I looked for the number of layers at which the band gap of B4PN3 (R-3m) comes to 2.970 eV, within 0.030 eV, using r2SCAN+D3(BJ) in GPAW 26.7.0. Runs are possible only at 1, 2, 3 and 5 layers.

I started at 2 layers, which gives 3.263 eV. That is too high, and one run does not show which way to go, so the second run is at 1 layer. It gives 3.621 eV. Since that step went the wrong way, the next setting is 3 layers, on the other side, giving 3.104 eV. Since the last step helped but not enough, the next setting is 5 layers, which gives 2.976 eV. That meets the target: at 5 layers the value is 2.976 eV, after four runs.